This section asks which of 8 crystals of space group R-3c reaches a band gap of 3.1 eV, to within 0.2 eV. Candidates are calculated one by one with mBJ in VASP. The crystal structures had been relaxed with PBE before these calculations.

The mean atomic mass of each candidate is already known and listed below.

| candidate | mean atomic mass (u) |
|---|---|
| LuAlO3 | 49.99 |
| LiTaO3 | 47.18 |
| AlInSe3 | 75.74 |
| ScBO3 | 20.75 |
| NaSr3BiO6 | 53.71 |
| Ga2S3 | 47.13 |
| Tl2O3 | 91.35 |
| Na3CuO2 | 27.42 |

Earlier results for crystals of space group R-3c point to a relation between mean atomic mass and band gap. A higher mean atomic mass mostly comes with a smaller band gap. The search is guided by this relation.

The search starts with LiTaO3, which gives 4.5 eV. The result is above the target. The next candidate, NaSr3BiO6, has a higher mean atomic mass of 53.71 u and gives 3.2 eV. The result meets the target of 3.1 eV within the tolerance. This crystal is the one sought, and the search ends after two runs.